# Which biaxial strain in the (001) plane brings the minimum direct gap of Al2GaAs2P (I-4m2) to a set value

For Al2GaAs2P (I-4m2), the minimum direct gap is to be brought to 1.230 eV, within 0.020 eV, by choosing the biaxial strain in the (001) plane. Calculations with PBE in Quantum ESPRESSO at different settings settle the question. Here the available settings are 0, +1, +2 and +3 %, and results exist for no others.

The first run, at 0 %, gives 1.299 eV.

We started at one end of the available settings, and the value there is too high. Only the settings on the opposite side can help, so the next run uses +1 % and yields 1.231 eV.

The result agrees with 1.230 eV to within the tolerance, and no further runs are needed.